# Finding a crystal with the wanted minimum direct gap among crystals that contain selenium

Using PBE+D3 in GPAW, we go through 11 crystals that contain selenium one at a time, looking for a minimum direct gap of 0.4 eV within 0.1 eV. The structures used here had already been relaxed with PBEsol. We start from the known mean atomic mass of each candidate:

| candidate | structure | mean atomic mass (u) |
|---|---|---|
| Zn3Hg3SeS5 | P3m1 | 86.43 |
| AlCuSe2 | I-42d | 62.12 |
| ZnSe | zinc blende | 72.18 |
| ZnSe | wurtzite | 72.18 |
| Cu8SeSO2 | F-43m | 54.28 |
| Al2GaInSe6 | R3 | 71.23 |
| Zn3CdSe4 | P3m1 | 78.05 |
| Cd4SeS3 | P3m1 | 78.10 |
| ZnSe2 | Pa-3 | 74.44 |
| MgCdSe2 | I-42d | 73.66 |
| BiSbTe2Se | Cm | 132.98 |

Earlier results give a guide for crystals that contain selenium: when the mean atomic mass is higher, the minimum direct gap is mostly smaller. Our first calculation, for Cu8SeSO2, gives 1.2 eV. Above the target, so we choose Zn3Hg3SeS5, whose mean atomic mass of 86.43 u is higher, and obtain 0.4 eV. That matches 0.4 eV within the tolerance, so this crystal is our answer.